**Setting the volume per atom of Si2SnO6 (C2) by varying the strain along [100] under uniaxial stress**

At what strain along [100] under uniaxial stress does the volume per atom of Si2SnO6 (C2) reach 14.045 Å³, to within 0.010 Å³? We answer this with PET-OMAD-S calculations in UPET 0.3.1. Since calculations could be done at -2, -1, 0, +1 and +2 % only, the question must be answered among these values.

The first run, at 0 %, gives 14.167 Å³. Because stretching a crystal usually gives it more volume and the current value is too high, the search moves to -2 %. The result there is 14.039 Å³. Since this is within the tolerance of the target value, the search is complete after two runs. Interpolation between the calculated points puts the setting for exactly 14.045 Å³ at about -1.91 %.